**Choice of pressure for a target minimum direct gap of H10C14SNO (P2_1/c)**

The minimum direct gap of H10C14SNO (P2_1/c) should reach 1.432 eV, within 0.005 eV. The pressure needed for this is found by r2SCAN+rVV10 calculations in VASP. Before the calculations, each structure was relaxed with r2SCAN+D3(BJ). Runs can be made at 0, 0.5, 1, 1.5 and 2 GPa and at no other settings.

Starting at 0 GPa, the result is 1.444 eV. With the value of the first run too high at the extreme setting, the search can proceed in one direction only. It continues with 0.5 GPa, giving 1.417 eV. None of the available settings meets the target. The results for 0 GPa and 0.5 GPa, which are neighbours, enclose 1.432 eV but both lie outside the tolerance. Of the two, 0 GPa is closer, with 1.444 eV. Linear interpolation gives an estimate of about 0.22 GPa.